The question is at which pressure the lattice parameter a of TiCu (P4/nmm) reaches 3.05 Å, within 0.01 Å. I answered it with PBEsol calculations in GPAW 26.7.0. The setup allows runs at 0, 5, 10, 15 and 20 GPa and at no other settings.

The first setting is 0 GPa. The result is 3.08 Å. The value so far is too high. Since pressure usually shortens the lattice parameters, the next run was 5 GPa, which gave 3.05 Å. That is within the tolerance of the target, so the search ends here.